To find the biaxial strain in its plane at which the film height of WTeSe (single layer) comes to 3.38 Å (within 0.01 Å), I did a series of r2SCAN calculations with the unnamed plane-wave code. Only 0, +1.5, +3 and +4.5 % are available as settings for these runs.

At 0 %, the first result was 3.46 Å. After the first result came back too high at an end of the range, the search could only go one way. +3 % was next in line and returned 3.38 Å. With that, the target of 3.38 Å is met within the tolerance, and the search is done.